Picking one of the crystals of three elements by its mean nearest-neighbour distance

Among 14 crystals of three elements, which one has a mean nearest-neighbour distance close to 1.77 Å? We accept anything within 0.03 Å. Each run is a SevenNet-l3i5 calculation in SevenNet. The mean atomic mass is available for all candidates. Here are the values:

```
candidate     structure  mean atomic mass (u)
LuNbO4             P2/c                 55.31
AgSiF6              P-1                 31.24
Zr4SeS7             R3m                 55.69
LaSiB12          P4/mmm                 21.19
Zn5Cd3O8             Pm                 49.51
NaCuO2           P4/mmm                 29.63
MnPtSb     half-Heusler                123.93
Zr2Hf3N5           C2/m                 78.80
CaSeO4           I4_1/a                 30.51
VW2N3               R32                 76.77
GaBO3              R-3c                 25.71
CoCu2Au           F-43m                 95.75
CoAgP4           P2_1/c                 48.45
WMo2C3            P-6m2                 68.63
```

We can lean on earlier results for crystals of three elements. In those, the mean nearest-neighbour distance is mostly larger where the mean atomic mass is higher. So we pick candidates with that in mind.

First up is Zr2Hf3N5, which gives 2.25 Å. That is too high. So we want a crystal whose mean atomic mass is lower. We take AgSiF6, with a mean atomic mass of 31.24 u. It gives 1.77 Å. That result falls inside the tolerance. The search ends here with this crystal, after two runs.